Matching a target formation energy within crystals that contain gallium

Which of these 11 crystals that contain gallium has a formation energy of -0.914 eV/atom, within 0.040 eV/atom? I calculate the formation energy one candidate at a time, with PBEsol in VASP.

The mean atomic mass is known in advance for all candidates:

```
candidate            mean atomic mass (u)
Al6GaSbN8 (Pm)                      29.09
ScGa3C3 (P6_3/mmc)                  41.45
AlGa2N3 (Imm2)                      34.74
GaB2SbN2 (Cm)                       40.19
GaIn2N3 (Pm)                        56.90
GaInSbP (Pmm2)                      84.32
YSc2AlGa4N8 (I-4m2)                 37.30
Cr6AlGa (Pm-3)                      51.09
Al3Ga4BAs4N4 (P3m1)                 45.40
GaRe3 (Cmcm)                       157.09
Ga3Co (P4/mmm)                      67.03
```

Previous results for crystals that contain gallium link mean atomic mass and formation energy. Those with a higher mean atomic mass mostly have a higher formation energy, and I choose on that basis.

First candidate: ScGa3C3. Result: 0.050 eV/atom. Too high. Moving to a lower mean atomic mass, the next choice is Al6GaSbN8 (29.09 u), which yields -1.019 eV/atom. Linear estimate: the target lies near a mean atomic mass of 30.30 u. The closest remaining candidate is AlGa2N3 (34.74 u), which gives -0.913 eV/atom. So this is the one, and I stop here.